The question here is which strain along [0001] under uniaxial stress sets the minimum optical phonon frequency of NbN (WC type) to 527.21 cm⁻¹, within 0.70 cm⁻¹, and we answer it with r2SCAN calculations in the unnamed plane-wave code. Calculations are possible at -1, -0.5, 0, +0.5 and +1 % and at no intermediate or further settings.

The search begins at +1 %, where the result is 513.35 cm⁻¹. A first result below the target at the outermost setting leaves only one direction open. The search therefore turns to +0.5 % and finds 516.75 cm⁻¹.

A linear estimate from the last two runs places the target near -1.04 %. We run at -1 %, the closest setting available, and obtain 527.18 cm⁻¹. The result meets the target within the tolerance, and the search stops after three runs.